The question here is which biaxial strain in the (0001) plane gives ZrSiC2 (R3m) a density of 4.39 g/cm³, to within 0.02 g/cm³. Calculations with PBE, run in GPAW, are used to answer it. Calculations are available only at the following settings: 0, +1.5, +3 and +4.5 %.

We begin at 0 %, which yields 4.42 g/cm³. Because stretching a crystal usually lowers its density, a result that is too high tells us which side to search next. The protocol takes +1.5 % and obtains 4.33 g/cm³. The search ends without a match. Between 0 % and +1.5 % there is no further setting, and the target of 4.39 g/cm³ lies between their results. Neither is close enough. The nearer result belongs to 0 %, namely 4.42 g/cm³. Interpolating linearly, the target would be reached at about +0.5 %.